Here 13 films with (11-20) faces are screened for an electron affinity of 4.374 eV, within 0.050 eV. The electron affinity of each candidate is computed separately with PBE+D3(BJ) in VASP. Each crystal structure had first been relaxed using PBEsol. Earlier calculations provide the band gap of the candidates. The following table summarises them.

| candidate | crystal structure | film | band gap (eV) |
|---|---|---|---|
| GaBSbAs(11-20) | R3m | 7.7 Å | 0.6 |
| Ga2In3As2P3(11-20) | R3m | 8.2 Å | 1.2 |
| AlInO3(11-20) | R3c | 10.3 Å | 1.9 |
| Al4C3(11-20) | R-3m | 5.0 Å | 0.3 |
| Ga5As3P2(11-20) | R3m | 7.9 Å | 1.0 |
| Cd2PCl(11-20) | P3m1 | 4.3 Å | 2.0 |
| Zn3BeSeS3(11-20) | P3m1 | 9.4 Å | 2.6 |
| SiGe2Sn(11-20) | R3m | 8.2 Å, H-capped | 1.0 |
| SnC(11-20) | wurtzite | 3.6 Å, H-capped | 3.7 |
| AlGaInAs3(11-20) | P3m1 | 8.2 Å | 1.1 |
| Al3AsP2(11-20) | P3m1 | 3.9 Å | 2.1 |
| Zn3Cd2S5(11-20) | R3m | 7.8 Å | 2.2 |
| AlInAsP(11-20) | P3m1 | 6.1 Å | 1.1 |

The choice of candidates rests on earlier results for films with (11-20) faces. In these, the electron affinity is mostly smaller where the band gap is larger. Beginning with SnC(11-20), the calculated electron affinity is 1.726 eV. A result that is too low calls for a smaller band gap. The candidate Al4C3(11-20) has 0.3 eV. It yields 4.375 eV. The target was 4.374 eV, and this result lies within the tolerance. This crystal is therefore the one that was sought.